Target: a density of 3.329 g/cm³ for Na4SnO3 (Cc), within 0.006 g/cm³, reached by adjusting the biaxial strain in the (100) plane. Each run is an r2SCAN calculation in VASP. Runs can be performed at the following settings only: -2.4, -1.6, -0.8 and 0 %.

First, 0 % is tried, giving 3.258 g/cm³.

The value so far is too low. Since stretching a crystal usually lowers its density, -1.6 % was run next. It gave 3.332 g/cm³. The target of 3.329 g/cm³ is met within the tolerance. The search is complete after two runs.